From 14 crystals of space group P-6m2, a crystal with a density of 8.1 g/cm³, within 0.3 g/cm³, was sought. Each candidate was calculated individually with PBEsol in VASP.

Known values of the mean atomic mass for all candidates were as follows.

```
candidate    mean atomic mass (u)
MgScInC                        49
K3Br2Cl                        52
ZrTiMoC                        62
ZrAlWC                         79
CoNiRu2                        80
Ir3Mo                         168
NbMo3N4                        55
Mn4HgPb                       105
Ni4SiSn                        64
Mg2Cd3Ag3                      89
HfAlWC                        100
V4Ge3SnH4                      45
ZrCo6Si2Ge4                    61
V4AsPC2                        42
```

The choice was guided by earlier results for crystals of space group P-6m2, in which a higher mean atomic mass mostly went with a higher density.

The first candidate was V4AsPC2, for which the density came out as 6.2 g/cm³. As the last result was too low, the search moved to a higher mean atomic mass and took ZrCo6Si2Ge4 (61 u), giving 8.2 g/cm³. This value agreed with the target of 8.1 g/cm³ within the tolerance, and the crystal was taken as the one sought.